The pressure is sought at which ZnHgS2 (P3m1) has a change in volume per atom of -2.34 %, within 0.30 %, using calculations with Stillinger-Weber in LAMMPS. Calculations are available only at 2, 4, 6 and 8 GPa.

A first calculation at 4 GPa gives -4.20 %.

This is too low, and a single run does not show which way to go, so a second run is made at 6 GPa. It gives -6.17 %.

A straight line through the last two runs reaches the target at about 2.1 GPa. The nearest available setting, 2 GPa, gives -2.19 %.

With this value inside the tolerance, no further runs are needed.

The following table gives all runs in the order of their execution.

```
pressure (GPa),change in volume (%)
4,-4.20
6,-6.17
2,-2.19
```